### Setting the share of Na replaced by K to match a wanted transverse speed of sound for NaI (rock salt)

We want to find the share of Na replaced by K at which NaI (rock salt) has a transverse speed of sound of 1.45 km/s, give or take 0.01 km/s. The runs use PET-OMAD-S in UPET. Calculations are possible at 0, 25, 75 and 100 %, and at no other settings.

The first run, at 100 %, gives 1.30 km/s.

With the first run at the end of the range already too low, every remaining candidate lies on one side. The workflow picks 25 % and obtains 1.45 km/s.

Since the value is within the tolerance, the workflow stops at this point.